Which of 14 crystals of space group Pmmm has a maximum atomic spin moment of 1.0 μB, within 0.1 μB? We calculate the maximum atomic spin moment for one candidate at a time, using PBE in VASP.

Earlier calculations give the mean nearest-neighbour distance for each candidate. They are listed in the table below.

\begin{tabular}{lr}
\hline
candidate & mean nearest-neighbour distance (Å) \\
\hline
Fe2Co3Ni3 & 2.486 \\
FeNiAuPt & 2.671 \\
HfVGa4 & 2.624 \\
TiVO4 & 1.940 \\
Fe2Co3Au3 & 2.623 \\
Fe3CoNi2 & 2.514 \\
BaSrMnCoO5 & 2.097 \\
Ni5Pt & 2.474 \\
MnCo4Pd2Pt & 2.629 \\
FeNiPt2 & 2.664 \\
Fe2Ni5Cu & 2.493 \\
Nb2VWO8 & 2.001 \\
Ti2NbVO8 & 1.981 \\
Fe3Ni7Pt2 & 2.539 \\
\hline
\end{tabular}

Among crystals of space group Pmmm, a larger mean nearest-neighbour distance mostly goes with a larger maximum atomic spin moment. This is known from earlier results. It guided my choice.

First we calculate Fe2Co3Ni3. It gives 2.7 μB. The value is too high, so the next crystal needs a smaller mean nearest-neighbour distance. We try Nb2VWO8 (2.001 Å) and get 1.6 μB. Since the result is too high, we look for a smaller mean nearest-neighbour distance. TiVO4 has 1.940 Å. Its result is 1.0 μB. It meets the target within the tolerance. The search needed three runs to find this crystal.